**Searching films with (001) faces that contain platinum for a target surface energy**

Which of 13 films with (001) faces that contain platinum has a surface energy of 1.73 J/m², within 0.06 J/m²? The surface energy is calculated with EAM in LAMMPS 22 Jul 2025, one candidate at a time.

The mean nearest-neighbour distance of each candidate is known from earlier calculations:

| candidate | crystal structure | film | mean nearest-neighbour distance (Å) |
|---|---|---|---|
| CoNiPt(001) | P2/m | 19.2 Å | 2.515 |
| Fe2CoPt(001) | Cmcm | 4.1 Å | 2.470 |
| Pd2Pt3(001) | C2/m | 4.4 Å | 2.667 |
| Ag2Pt3(001) | C2/m | 13.5 Å | 2.721 |
| Pt(001) | fcc | 13.7 Å | 2.718 |
| AuPt3(001) | C2/c | 4.6 Å | 2.704 |
| Pt2Mo(001) | Immm | 12.4 Å | 2.684 |
| Pd3Pt2(001) | Immm | 13.9 Å | 2.694 |
| Ni3CuPt2(001) | P2/m | 12.5 Å | 2.512 |
| Co3Ni2Pt(001) | I4_1/amd | 21.0 Å | 2.505 |
| Al2Cu2Pt(001) | C2/m | 8.9 Å | 2.581 |
| Pd2Pt(001) | I4/mmm | 11.9 Å | 2.733 |
| Au8Pt(001) | I4/mmm | 8.1 Å | 2.753 |

Among films with (001) faces that contain platinum, a larger mean nearest-neighbour distance has mostly gone with a lower surface energy in earlier results. The search uses this to pick candidates. First calculated: Fe2CoPt(001), giving 2.32 J/m². That is above the target, so the next candidate has a larger mean nearest-neighbour distance: Al2Cu2Pt(001), at 2.581 Å. It gives 1.69 J/m². So this crystal meets the target 1.73 J/m², and no further candidates need to be checked.